The question is which share of S replaced by Se brings the band gap of PtS2 (single layer) to 1.539 eV, with a tolerance of 0.020 eV. It is answered with PBEsol calculations in GPAW. No runs can be made at settings other than 0, 25, 50, 75 and 100 %.

At 75 %, the first calculation gives 1.378 eV. Too low so far. To find out which way to go, a second run is made at 100 %, with the result 1.374 eV.

Reversing direction, the next run is at 25 % and yields 1.533 eV. The value falls inside the tolerance, which ends the search.